Using PBE in Quantum ESPRESSO 7.5, we determine the share of S replaced by Se at which FeS2 (Pnnm) attains a band gap of 0.518 eV, to within 0.030 eV. We compute this quantity only at 0, 25, 50, 75 and 100 %.

A first calculation at 100 % gives 0.352 eV. Because the first run sits at an extreme setting and its value falls short of the target, every remaining candidate lies on one side. The next run uses 50 % and yields 0.537 eV.

This run satisfies the tolerance and completes the search. Between the runs, an interpolation gives exactly 0.518 eV at roughly 55.1 %.